## The biaxial strain in the (001) plane required for a chosen longitudinal speed of sound in C (diamond)

Question: at which biaxial strain in the (001) plane does the longitudinal speed of sound of C (diamond) reach 18.743 km/s, within 0.070 km/s? We answer it with calculations using PBEsol in Quantum ESPRESSO 7.5. The available settings are -3, -1.5, 0, +1.5 and +3 %. There are no runs at any other setting.

The first run is at -1.5 % and gives 18.390 km/s. Too low, and one run alone gives no direction. At +1.5 % the result is 17.683 km/s.

On a straight line through the last two results, the target sits at about -3.0 %. At -3 %, the nearest setting, we get 18.724 km/s. That is within the tolerance, so the search stops here.